At which biaxial strain in the (10-10) plane does the volume per atom of CdSe (wurtzite) reach 29.339 Å³, within 0.050 Å³? Calculations with r2SCAN in the unnamed plane-wave code answer this question. For this search, the permitted settings are -2, -1, 0, +1 and +2 % and no others.

The search begins at 0 %, which gives 28.866 Å³. It is known that stretching a crystal usually gives it more volume. As the current value is too low, the next setting is +2 %, and it gives 29.373 Å³. Since the result falls within the tolerance of the target, the search ends. For exactly 29.339 Å³, interpolation between the runs suggests a setting of about +1.87 %.